The task is to find, among 13 crystals that contain indium, a crystal with a band gap of 0.36 eV to within 0.06 eV. Each candidate is calculated in turn with PW91 in Quantum ESPRESSO. The calculations start from structures that had already been relaxed with PBEsol.

Each candidate's mean atomic mass, already known, appears in the table below.

```
candidate             mean atomic mass (u)
In3BN4 (P3m1)                        51.41
In7Sb4P3 (R3m)                       98.84
GaInN2 (P3m1)                        53.14
ScInN2 (R3m)                         46.95
AlGaIn2N4 (Pm)                       47.80
In4Sb3P (P-43m)                     106.94
In2Ag3Au3 (Pmm2)                    143.02
InN (wurtzite)                       64.41
AlInP2 (Pmc2_1)                      50.94
InBSbP (R3m)                         69.59
InTlS2 (R-3m)                        95.83
GaInAsP (I2_12_12_1)                 72.61
Al4GaInP6 (C222)                     39.86
```

For crystals that contain indium, earlier results indicate that the band gap is mostly smaller where the mean atomic mass is higher, and the search made use of this. The first calculation, for In2Ag3Au3, yields 0.00 eV. With the result too low, the search moves to In4Sb3P, whose mean atomic mass of 106.94 u is lower, and obtains 0.00 eV. Since the result lies below the target, we turn to a crystal with a lower mean atomic mass, namely In7Sb4P3 (98.84 u), which yields 0.00 eV. The result is below the target, so GaInAsP, with a lower mean atomic mass of 72.61 u, is calculated next and gives 0.39 eV. Its value matches the target of 0.36 eV within the tolerance, so this crystal is the one the search was looking for.